We want the share of P replaced by As that brings the volume per atom of InP (zinc blende) to 28.30 Å³, give or take 0.10 Å³. Calculations with PBEsol, run in VASP, are used to find it. For reference, the available settings are 0, 25, 50, 75 and 100 %, and no others.

At 0 % the calculation returns 25.40 Å³.

Value too low on the first run, at the limit of the range. With only one side left to try, 25 % is the obvious next step. It returns 26.08 Å³.

The last step went the right way but not far enough, so the next run is at 50 %, further on. It gives 26.78 Å³.

Going the right way, though not yet far enough. At 75 % the result is 27.52 Å³.

Right direction, too short a step. Moving on to 100 % gives 28.26 Å³.

That is within the tolerance of the target, so the search stops here after five runs.